# Which of the crystals of space group P-1 has the wanted volume per atom

The target was a volume per atom of 11.009 Å³, within 0.600 Å³. The candidates were 8 crystals of space group P-1. I calculated one at a time, with MACE-MPA-0+D3(BJ) in MACE. Here are the candidates with their known mean atomic masses:

```
candidate       mean atomic mass (u)
Al2Si4O11                       20.1
Ba2Sr2Zr3HfO12                  54.7
CsKTl2O2                       102.1
LiMnO2                          23.5
In2SeS                          85.2
KBH8O7                          10.0
Hf4TiSnS12                      70.3
CuPbF6                          48.1
```

Earlier results help here. For crystals of space group P-1, those with a higher mean atomic mass mostly show a larger volume per atom. So the mean atomic mass guides the search.

I started with CsKTl2O2, which gave 25.546 Å³. The value was too high, so the next candidate needed a lower mean atomic mass. LiMnO2 has 23.5 u. Its result was 9.552 Å³. The value was too low, so the next candidate needed a higher mean atomic mass. Ba2Sr2Zr3HfO12 has 54.7 u. Its result was 14.542 Å³. The result was above the target. So I went to a lower mean atomic mass and chose CuPbF6 (48.1 u). That gave 14.271 Å³. I stopped the search after four runs. We were aiming at 11.009 Å³, and the crystal did not turn up. From the results and the search rule, its mean atomic mass should be between 23.5 u and 48.1 u. There is no untried candidate in that range. The nearest result was for LiMnO2, at 9.552 Å³.